The aim is to find the uniaxial strain along z that brings the energy above the undeformed crystal of GaN (wurtzite) to 8.3 meV/atom, with a tolerance of 0.6 meV/atom. Runs were done with LDA in the unnamed plane-wave code. Only a fixed set of settings can be used for the runs, namely +0.6, +1.2, +2.4 and +3 %.

Starting at +0.6 %, the result is 0.5 meV/atom.

The value so far is too low. Since the energy rises as the crystal is deformed further, the next run uses +1.2 %, which gives 2.0 meV/atom.

The direction was correct but the step was too short. At +2.4 %, further along, 7.9 meV/atom is obtained.

With this, the tolerance is satisfied and the search was stopped.